The search looks among 15 crystals that contain magnesium for one with a maximum zone-centre phonon frequency without LO shift of 516.2 cm⁻¹ ± 10.0 cm⁻¹. Candidates are calculated one by one with PBEsol in GPAW 26.7.0.

The mean atomic mass of each candidate, known beforehand, is listed here.

| candidate | structure | mean atomic mass (u) |
|---|---|---|
| MgZnTe2 | P3m1 | 86.22 |
| MgTiSe3 | R-3 | 61.82 |
| MgZn2SeS2 | I-4m2 | 49.69 |
| Mg2ZnPd | P4/mmm | 55.10 |
| Mg4GeSn | P4/mmm | 48.09 |
| Mg3Ag2Te4 | P-43m | 88.78 |
| MgZnHF3 | Cmcm | 24.61 |
| YMgNO | P4/mmm | 35.80 |
| MgZnO2 | R3m | 30.42 |
| MgSe | zinc blende | 51.64 |
| SrMgSi | P4/nmm | 46.67 |
| MgHgS2 | R-3m | 72.25 |
| MgAg | CsCl type | 66.09 |
| CaMgZn4As4 | P2/m | 62.56 |
| MgGeBi2 | I-42d | 128.72 |

Earlier results show a trend for crystals that contain magnesium. Those whose mean atomic mass is higher mostly have a lower maximum zone-centre phonon frequency without LO shift, and this guides the selection.

The search begins with MgZnHF3, which gives 1675.8 cm⁻¹. To bring the value down, MgGeBi2 is chosen for its higher mean atomic mass of 128.72 u. It yields 228.6 cm⁻¹. Too low. Next is Mg3Ag2Te4, whose mean atomic mass is lower at 88.78 u. Result: 256.4 cm⁻¹. That is too low, so a crystal with a lower mean atomic mass comes next: MgHgS2, with a mean atomic mass of 72.25 u. It gives 379.6 cm⁻¹. A straight line through the last two results puts the target at a mean atomic mass of about 53.92 u. Of the remaining crystals, Mg2ZnPd comes nearest (55.10 u) and gives 297.0 cm⁻¹. The result for Mg2ZnPd moved away from the target, against the rule of thumb, so the mean atomic mass is not all that counts. The search continues. Since the value is below the target, the next candidate has a lower mean atomic mass: YMgNO at 35.80 u, giving 517.1 cm⁻¹. This value matches the target of 516.2 cm⁻¹ within the tolerance, so the search ends with this crystal.